Our question concerns SiO2 (P6_222): which biaxial strain in the (0001) plane yields a band gap of 5.510 eV within 0.006 eV? We proceed by running optB88-vdW calculations in VASP. We take the structures as relaxed with PBEsol, a separate method from the one behind the tabulated values. Since calculations could be done at 0, +1, +2 and +3 % only, the question must be answered among these values.

The first run, at 0 %, gives 5.525 eV.
Too high at the outermost setting: the remaining candidates all lie on one side. Moving to +2 %, we obtain 5.450 eV.
The target lies between the results at 0 % and +2 %, so the next run is at +1 %, between the two. It gives 5.497 eV.
So the search ends without a match. Between 0 % and +1 % the result passes through 5.510 eV, but neither setting lands within the tolerance. The nearer is +1 % (5.497 eV). Interpolating linearly, the target would be met at about +0.5 %.